## The ionisation energy of films that contain lithium and a search for a chosen value

My aim was to find a crystal among 8 films that contain lithium with an ionisation energy of 7.737 eV, allowing a deviation of 0.100 eV. Each candidate was calculated separately with PBE+D3(BJ) in CP2K. The crystal structures used here had already been relaxed with PBE. For each candidate, the band gap is known from earlier calculations, as shown in the following table.

| candidate | crystal structure | film | band gap (eV) |
|---|---|---|---|
| LiZnP(110) | – | 14 Å, Li at the surface | 1.19 |
| CsLiTeO4(100) | I-4 | 6.0 Å | 3.10 |
| Li5Zn7In2P7(110) | – | 14 Å, In at the surface | 0.85 |
| LiAlS2(11-20) | R3m | 3.8 Å | 3.55 |
| LiCl(11-20) | wurtzite | 13.7 Å | 5.83 |
| LiAlO2(11-20) | R-3m | 5.7 Å | 3.52 |
| Li5Zn7Ag2P7(110) | – | 14 Å, Ag at the surface | 0.58 |
| Li5Zn7Cu2P7(110) | – | 14 Å, Cu at the surface | 0.56 |

Earlier results for films that contain lithium show that those with a larger band gap mostly have a higher ionisation energy. I used this to guide my choice.

1. The search started with Li5Zn7Cu2P7(110), whose ionisation energy turned out to be 4.828 eV.
2. This was too low, so I chose a crystal with a larger band gap next: LiCl(11-20), whose band gap is 5.83 eV. It gave 7.738 eV.

So this is the crystal I was searching for, and I stopped at this point.